We look for a crystal among 10 crystals that contain oxygen whose mean nearest-neighbour distance is 1.99 Å, to within 0.01 Å. Each candidate is calculated separately with PBE, using VASP. We already know the mean atomic mass of all candidates, as listed here.

```
candidate   structure  mean atomic mass (u)
CrBiPO         P4/nmm                 76.99
CrReO4           Immm                 50.37
BaCaRu2O6        Amm2                 47.55
ZnCdO2             Pm                 52.45
Hf2Ag2O5       P4/mmm                 72.52
Zn2Ni3O5         R-3m                 38.68
YMg2VO6            Cc                 28.45
MgZnO2            R3m                 30.42
Sr2GaAgO4      P4/mmm                 52.10
Na2Sb2S3O3         R3                 43.37
```

The choice is guided by earlier results for crystals that contain oxygen. In those, crystals with a higher mean atomic mass mostly show a larger mean nearest-neighbour distance.

We start with ZnCdO2 and obtain a mean nearest-neighbour distance of 2.20 Å. Since we are above the target, we move to a lower mean atomic mass. YMg2VO6, at 28.45 u, gives 1.91 Å. A straight line through the last two results puts the target at a mean atomic mass of about 35.07 u. Of the remaining candidates, Zn2Ni3O5 (38.68 u) comes nearest. It gives 2.12 Å. A straight line through the two latest points gives a mean atomic mass of about 32.35 u. The nearest candidate left is MgZnO2 (30.42 u), which gives 1.99 Å. Hence this crystal is the one we set out to find, and the search ends.